The aim is to identify, among 11 films with (10-10) faces, a crystal whose ionisation energy is 4.96 eV to within 0.07 eV. Candidates are calculated one after another with PBEsol using Quantum ESPRESSO.

Each candidate's band gap has already been calculated. The values are given in the table below.

```
candidate	crystal structure	film	band gap (eV)
InAs(10-10)	wurtzite	11.2 Å	0.567
MgZnO2(10-10)	R-3m	4.3 Å	0.936
AlSb(10-10)	wurtzite	7.5 Å	1.028
CdS(10-10)	NiAs type	9.9 Å	0.667
Cd3Se2S(10-10)	–	11 Å, S at the surface	1.204
Ge(10-10)	P6_3/mmc	6.9 Å, H-capped	0.874
SiGe(10-10)	wurtzite	10.1 Å, H-capped	0.735
ScInN2(10-10)	R-3m	3.7 Å	0.438
Al2GaInO6(10-10)	P-3m1	8.2 Å	1.709
BeO(10-10)	wurtzite	11.7 Å	5.737
SiC(10-10)	wurtzite	13.3 Å, H-capped	2.457
```

For films with (10-10) faces, earlier results indicate that band gap and ionisation energy mostly rise together. Candidates with a larger band gap are therefore expected to have a higher ionisation energy.

For Al2GaInO6(10-10), the first crystal calculated, the ionisation energy is 6.10 eV. As the result exceeds the target, the next candidate should have a smaller band gap. ScInN2(10-10), with 0.438 eV, yields 4.44 eV. A straight line through the last two results puts the target at a band gap of about 0.836 eV. Of the remaining candidates, Ge(10-10) comes nearest (0.874 eV) and gives 4.44 eV. Since the result is below target, Cd3Se2S(10-10) is chosen for its larger band gap of 1.204 eV. It gives 5.84 eV. A linear estimate from the last two results places the target near a band gap of 0.997 eV. The closest remaining candidate is AlSb(10-10), at 1.028 eV, which yields 4.94 eV. This value lies within the tolerance, which identifies the crystal sought. The search stops after five runs.